### Target formation energy in crystals that contain tantalum: candidate search

11 crystals that contain tantalum are candidates. Goal: formation energy -0.277 eV/atom within 0.040 eV/atom. The formation energy of each is computed in turn with optB88-vdW in VASP 6.6.1. Mean nearest-neighbour distance from earlier calculations, by candidate:

```
candidate        structure  mean nearest-neighbour distance (Å)
Ta3Ru                 Cmcm                                2.790
TaCo2Ru             P4/mmm                                2.633
TaWMoN3                 R3                                2.203
TaNbRu2             P4/mmm                                2.724
TaW2Mo                Pmmm                                2.770
TaCrN2              P4/mmm                                2.133
TaC            zinc blende                                2.094
Ta2AsP                  Pc                                2.568
HfTa2NbGa2Co6         P3m1                                2.504
TaInO4                P2/c                                1.979
TaVN2               P4/mmm                                2.148
```

Guide for the choice: in earlier results on crystals that contain tantalum, those with a larger mean nearest-neighbour distance mostly had a higher formation energy.

Candidate 1, TaWMoN3: formation energy -0.721 eV/atom.

The value is too low. HfTa2NbGa2Co6, with a larger mean nearest-neighbour distance of 2.504 Å, comes next and gives -0.318 eV/atom.

A straight line through the last two results puts the target at a mean nearest-neighbour distance of about 2.535 Å. Nearest among those left: Ta2AsP (2.568 Å), giving -0.690 eV/atom.

For Ta2AsP the result moved the wrong way. This shows that mean nearest-neighbour distance alone does not determine the outcome. The search continues. Since that falls short, we go for a larger mean nearest-neighbour distance. TaNbRu2, with a mean nearest-neighbour distance of 2.724 Å, gives -0.266 eV/atom.

This is the crystal that was sought. The search ends.